The aim is to find, among 8 crystals that contain iron, a crystal whose density of states near the Fermi level is 0.77 states/eV per atom, to within 0.02 states/eV per atom. Candidates are calculated one after the other using revPBE in SIESTA 5.4.2. Before these calculations, all structures had been relaxed with LDA.

For every candidate, the mean atomic mass is known in advance. Here it is:

| candidate | mean atomic mass (u) |
|---|---|
| Fe2Pd3 (R-3m) | 86.2 |
| FeCoRuSi (F-43m) | 61.0 |
| FeCoIrSi (F-43m) | 83.8 |
| HfTiFe2O6 (R3) | 43.4 |
| La2TiFeO6 (P4/mmm) | 47.8 |
| Fe3CoNiPt (P3m1) | 80.0 |
| Fe2CoNiB2 (Fmm2) | 41.8 |
| Fe2Pt3 (R-3m) | 139.4 |

The choice here is guided by earlier results for crystals that contain iron, where a higher mean atomic mass has mostly come with a higher density of states near the Fermi level. The search starts with Fe2Pt3, which gives 1.00 states/eV per atom. That is above the target. Next comes Fe2Pd3, with a lower mean atomic mass of 86.2 u, and it gives 0.98 states/eV per atom. Since the result is above the target, a crystal with a lower mean atomic mass comes next. La2TiFeO6, at 47.8 u, gives 0.38 states/eV per atom. Drawing a straight line through the two latest results, the target should lie near a mean atomic mass of 72.8 u. The closest remaining candidate is Fe3CoNiPt (80.0 u), which yields 0.76 states/eV per atom. That is close enough to 0.77 states/eV per atom, which makes this the crystal the search was after.